Take Sc3In2N5 (I4/mmm). We change its biaxial strain in the (001) plane until the volume per atom is 12.177 Å³, within 0.020 Å³. The calculations are PBEsol, done in Quantum ESPRESSO. Nothing between the listed points is computed. The available settings are 0, +1, +2 and +3 %.

First try: 0 %. That gives 11.728 Å³. The value came out too low. What we know is that stretching a crystal usually gives it more volume. So +1 % is the sensible next step. It gives 11.875 Å³. A linear estimate from the last two points puts the target near +3.1 %. We run at +3 %, the closest available setting. That gives 12.172 Å³. The target of 12.177 Å³ is met. The setting is +3 %, with 12.172 Å³.